### Adjusting biaxial strain in the (10-10) plane to reach a chosen volume per atom in Si3GeSnC3 (P3m1)

For Si3GeSnC3 (P3m1), I searched for the biaxial strain in the (10-10) plane that brings the volume per atom to 14.10 Å³ ± 0.02 Å³. All runs used PBEsol in GPAW. In this setup, runs are possible only at -0.75, 0, +0.75 and +1.5 %.

I started at 0 % and obtained 13.96 Å³. At this point the result is too low. I know that stretching a crystal usually gives it more volume, so the next setting to try is +0.75 %. It gave 14.09 Å³. The result lies within the tolerance of the target, so no further runs are needed.